Which of 13 crystals of three elements has a mean nearest-neighbour distance of 2.4180 Å, within 0.0200 Å? Candidates are calculated one after another with MACE-MPA-0 in MACE. For every candidate the mean atomic mass is already available:

```
candidate	structure	mean atomic mass (u)
LaGa5Co	P4/mmm	78
SiSn3C2	P3m1	68
TiTaN2	P-3m1	64
CaCuSe2	P4/mmm	65
Zr4CN	Cmmm	65
Sc2FeS4	spinel	39
AlGa2Bi3	I-4m2	132
Co4SiGe	P-6m2	56
Na3PO4	Pnma	20
AlIn3Sb4	R3m	107
TaNbRe2	C2/m	162
Zr2CN	P3m1	52
Bi2Se2O	P4/nmm	118
```

Earlier results for crystals of three elements show that those with a higher mean atomic mass mostly have a larger mean nearest-neighbour distance. This guides the choice among the candidates.

1. Starting with CaCuSe2 gives 2.6192 Å.
2. Too high a value calls for a lower mean atomic mass. The candidate Sc2FeS4, with 39 u, is calculated next and gives 2.4104 Å.

This crystal matches the target of 2.4180 Å and is the one that was looked for. The search ends after two runs.